The pressure at which ZrTaPb2O6 (P4/mmm) attains a given lattice parameter c

For ZrTaPb2O6 (P4/mmm), the aim is a lattice parameter c of 4.057 Å, within 0.004 Å, by adjusting the pressure. Each run is calculated with r2SCAN in VASP. Runs could be performed at 0, 4, 8 and 12 GPa and at no other settings.

The first run, at 0 GPa, gives 4.108 Å. Since pressure usually shortens the lattice parameters and the present value is too high, 4 GPa is the natural next setting. It yields 4.081 Å.

Drawn through the last two runs, a straight line meets the target at about 7.6 GPa. The next run is at 8 GPa, the nearest setting, and gives 4.055 Å. The result meets the target of 4.057 Å within the tolerance, so the search stops here.

The following table gives all runs in the order of their execution.

| pressure (GPa) | c (Å) |
|---|---|
| 0 | 4.108 |
| 4 | 4.081 |
| 8 | 4.055 |